**ZrSnO3 (P4mm): reaching a target volume per atom by varying the strain along [110] under uniaxial stress**

This search concerns ZrSnO3 (P4mm). We want its volume per atom to come to 14.438 Å³, within 0.005 Å³, by choosing the strain along [110] under uniaxial stress. Each setting is calculated with r2SCAN in VASP. Only a fixed set of settings is available. These are -1, -0.5, 0, +0.5 and +1 %.

We begin with 0 %. This gives 14.480 Å³. The result so far is too high. We know that stretching a crystal usually gives it more volume. So the next run uses -0.5 %. It gives 14.460 Å³. A straight line through the last two runs reaches the target at about -1.05 %. The nearest available setting is -1 %. It gives 14.438 Å³. This result matches 14.438 Å³ within the tolerance. So the search is complete.